This search covers 9 crystals of three elements. The target is an effective hole mass of 2.7 mₑ, with a tolerance of 0.1 mₑ, and I calculate the candidates singly with PBE+D3(BJ) in CP2K 2026.2. The starting point was a set of structures relaxed earlier with r2SCAN.

The table below gives the minimum direct gap of each candidate, as known from earlier calculations.

```
candidate,structure,minimum direct gap (eV)
Cd3Se2S,R3,0.71
LiInTe2,I-42d,1.39
Al2In3Sb5,C2,0.35
LiInSe2,I-42d,1.63
Mg2Ge3O8,C2/m,3.55
AlGa4As5,R3m,0.64
CsCu2Br3,Cmcm,1.47
In2Ge2O7,Fd-3m,1.51
Al3SbAs2,I-4m2,1.24
```

I used a trend from earlier results for crystals of three elements. Those with a larger minimum direct gap mostly also have a larger effective hole mass.

The first candidate is AlGa4As5, with an effective hole mass of 0.1 mₑ. Since the result is too low, I moved to Mg2Ge3O8, whose minimum direct gap is larger at 3.55 eV. The result is 2.6 mₑ. This is the crystal I was looking for, so the search ends after two runs.